## Locating the pressure at which La2AuSi3Ge3 (Amm2) reaches a set lattice parameter c

Question: at which pressure does the lattice parameter c of La2AuSi3Ge3 (Amm2) reach 22.335 Å, within 0.010 Å? We answer it with calculations using PBEsol in VASP 6.6.1. The available settings are 0, 1, 2 and 4 GPa. There are no runs at any other setting.

Starting point: 2 GPa, which gives 22.271 Å. The value so far is too low. Since pressure usually shortens the lattice parameters, the next setting to try is 0 GPa, on the side that this points to. It gives 22.388 Å. A linear estimate from the last two runs gives about 0.9 GPa. The closest available setting is 1 GPa, and it gives 22.329 Å. Inside the tolerance. The search finishes after three runs.